Finding the biaxial strain in the (100) plane at which AlGaIn2As4 (Pmm2) reaches a given mean nearest-neighbour distance

In this exercise we look for the biaxial strain in the (100) plane at which AlGaIn2As4 (Pmm2) has a mean nearest-neighbour distance of 2.498 Å, within 0.002 Å. The calculations are done with PBE+D4 in VASP 6.6.1. Only the settings -2.4, -1.6, -0.8 and 0 % are open to calculation, so the search proceeds over this list alone.

We begin at -1.6 % and obtain 2.492 Å. So far the value is too low. Since stretching a crystal usually moves its atoms apart, the next setting should lie on the side that corrects this, and we therefore try -0.8 %, which gives 2.502 Å. The search therefore ends without a setting that satisfies the tolerance. Between the neighbouring settings -1.6 % and -0.8 % the result passes through the target of 2.498 Å, but neither run lands close enough to it. The best we can offer is -0.8 %, with 2.502 Å. Interpolating linearly between the two results, we would expect to reach the target at about -1.12 %.